Which of these 9 crystals that contain lead has a volume per atom of 17.722 Å³, within 0.700 Å³? We calculate the volume per atom for one candidate at a time, using PET-MAD-S 1.6 in UPET. Here is the mean atomic mass of each candidate, which is already known:

```json
[
  {"candidate": "BaPtPb", "structure": "P-6m2", "mean atomic mass (u)": 179.9},
  {"candidate": "Hg3Pb2Se5", "structure": "I-4m2", "mean atomic mass (u)": 141.1},
  {"candidate": "Pb4As", "structure": "I4/mmm", "mean atomic mass (u)": 180.7},
  {"candidate": "Pb2PF", "structure": "R-3m", "mean atomic mass (u)": 116.1},
  {"candidate": "GaPbBiTe4", "structure": "I-4m2", "mean atomic mass (u)": 142.3},
  {"candidate": "ZnBePb2As4", "structure": "I-4", "mean atomic mass (u)": 98.6},
  {"candidate": "TiPbSO2", "structure": "P4/mmm", "mean atomic mass (u)": 63.8},
  {"candidate": "WPb2O5", "structure": "C2/m", "mean atomic mass (u)": 84.8},
  {"candidate": "PbTiO3", "structure": "cubic perovskite", "mean atomic mass (u)": 60.6}
]
```

Earlier results tell us something useful about crystals that contain lead: when the mean atomic mass is higher, the volume per atom is mostly larger as well. This guides which candidate we pick.

Our first candidate, TiPbSO2, gives 15.281 Å³.

That is too low, so next we try a crystal with a higher mean atomic mass: WPb2O5, whose mean atomic mass is 84.8 u. It gives 17.600 Å³.

That is the crystal we wanted. The search ends here.